## An effective electron mass target and a screen of crystals of four elements

Which of these 9 crystals of four elements has an effective electron mass of 0.33 mₑ, give or take 0.01 mₑ? One candidate at a time, rVV10 calculations in VASP 6.6.1 answer that. Structures came from an earlier relaxation with PBE. The table below lists the band gap of each candidate, as known from earlier calculations.

| candidate | band gap (eV) |
|---|---|
| ZrTiSn2O6 (Pmm2) | 1.55 |
| SiPb2N2Cl2 (C2/m) | 2.42 |
| Sr2SiN2Cl2 (C2/m) | 2.48 |
| Sc3GaIn2N6 (P31m) | 1.43 |
| YScInN3 (Imm2) | 1.20 |
| SiGe2SnO8 (Pm) | 1.37 |
| ZrCdB2O6 (R-3) | 3.69 |
| SiGeSn2O8 (P2/m) | 1.10 |
| CsRbLi4Br6 (C2/m) | 3.83 |

Going by earlier results for crystals of four elements, those with a larger band gap mostly have a larger effective electron mass. This guides which one to try. For SiPb2N2Cl2, the first candidate, the calculation gives 0.54 mₑ. With the last result too high, SiGeSn2O8 follows (band gap 1.10 eV, which is smaller), and it gives 0.21 mₑ. From a linear estimate, the target should be near a band gap of 1.58 eV. Among the remaining crystals, ZrTiSn2O6 (1.55 eV) is closest and gives 0.33 mₑ. It falls within the tolerance, so the crystal has been found.